**Search over strain along [110] under uniaxial stress for a target mean nearest-neighbour distance of GaP (zinc blende)**

Target: mean nearest-neighbour distance of GaP (zinc blende) equal to 2.3649 Å, within 0.0001 Å. The strain along [110] under uniaxial stress needed is found from HSE06 calculations in VASP. No settings other than -2, -1, 0, +1 and +2 % can be run.

The search begins at 0 %, which gives 2.3641 Å.

The value so far is too low. Since stretching a crystal usually moves its atoms apart, the next setting was taken on the side this indicates: +1 %, which gave 2.3649 Å. This meets the target: +1 %, with 2.3649 Å, after two runs.